Which of 9 crystals that contain phosphorus has a transverse speed of sound of 1.753 km/s, within 0.060 km/s? We calculate the transverse speed of sound for one candidate at a time, with SevenNet-l3i5 in SevenNet.

Earlier work gives us the mean nearest-neighbour distance for all candidates. The table collects them.

| candidate | structure | mean nearest-neighbour distance (Å) |
|---|---|---|
| CuSi2P3 | Imm2 | 2.2429 |
| SrAlP | P4/nmm | 2.5232 |
| Cs2CuPBr6 | P4/mmm | 2.8393 |
| Al2Ga4As3P3 | P3m1 | 2.4162 |
| NbP | rock salt | 2.5402 |
| Li6AsPO8 | P23 | 1.7980 |
| Al3GaSb2P2 | P-4m2 | 2.4942 |
| FeRuSiP | Pm | 2.3095 |
| BaSrHgP2 | Cmc2_1 | 2.8339 |

We draw on earlier results for crystals that contain phosphorus. In these, a larger mean nearest-neighbour distance mostly means a lower transverse speed of sound. That steers the choice.

The first candidate is FeRuSiP. Its transverse speed of sound comes out as 3.451 km/s. The result lies above the target. The next candidate needs a larger mean nearest-neighbour distance. We take Cs2CuPBr6 (2.8393 Å) and get 1.767 km/s. This crystal meets the target. No further calculation is needed.